## A target degree of spin polarisation near the Fermi level among crystals that contain palladium

This section describes a search over 13 crystals that contain palladium. The target is a degree of spin polarisation near the Fermi level of 57.36 %, with a tolerance of 1.00 %, and each degree of spin polarisation near the Fermi level is computed with r2SCAN in VASP 6.6.1, one candidate at a time.

For every candidate we already know the mean atomic mass, as listed below.

| candidate | mean atomic mass (u) |
|---|---|
| Co5Pd (P-3m1) | 67 |
| Ni3Pd (Fm-3m) | 71 |
| FePd2Pt (Heusler) | 116 |
| FeNi4Pd2Pt (P4mm) | 87 |
| Mn2Pd5Pt (P4/mmm) | 105 |
| CoPd (P4/mmm) | 83 |
| MnNi6Pd (P4/mmm) | 64 |
| CoNiPdPt (P2/m) | 105 |
| CoNi6Pd (P4/mmm) | 65 |
| MnCoNiPd (Pmm2) | 70 |
| NiPd (P4/mmm) | 83 |
| FePd3 (P4/mmm) | 94 |
| MnCoPd6 (P4/mmm) | 94 |

In crystals that contain palladium, as earlier results show, the degree of spin polarisation near the Fermi level mostly decreases as the mean atomic mass becomes higher. This served as our guide in the search. The first candidate is MnCoNiPd, and its degree of spin polarisation near the Fermi level comes out as 42.93 %. To bring the value up, we take MnNi6Pd, which has a lower mean atomic mass (64 u). This gives 68.75 %. The next candidate is chosen with a straight line through the last two results, which meets the target at a mean atomic mass of about 67 u. This is closest to Co5Pd (67 u), which gives 65.24 %. After three runs, the search ends without a match. The results so far and the rule that guided the search both point to a wanted crystal with a mean atomic mass between 67 u and 70 u, but none of the candidates not yet tried falls in that range. The closest result was that of Co5Pd, at 65.24 %.